Task: find the share of Al replaced by Ga at which the lattice parameter a of Al2Au (antifluorite) reaches 6.201 Å, within 0.007 Å. We answer this with MACE-MPA-0 calculations in MACE 0.3.16. You can run the calculation at 0, 37.5, 50, 75 and 100 %, but at no other setting.

First we calculate at 50 %. This gives 6.113 Å. The result is below the target. To find the direction, we run at 75 %. This gives 6.160 Å.

A straight line through the last two points crosses the target near 97 %. The closest setting we can run is 100 %. It gives 6.205 Å. This lies within the tolerance. The search took three runs.